Suppose we need the lattice parameter a of KAg2PS4 (I-42m) to be 6.497 Å, within 0.001 Å. We find the pressure that achieves this by calculating with PBEsol in VASP 6.6.1 at one setting after another. The calculations can only be run at the following settings: 0, 2, 4 and 6 GPa.

Our first calculation is at 0 GPa. The result is 6.504 Å.

The result so far is too high. Since pressure usually shortens the lattice parameters, the next setting should lie on the side that corrects this, so we ran 2 GPa, which gave 6.497 Å.

The value is within the tolerance, which completes the search after two runs.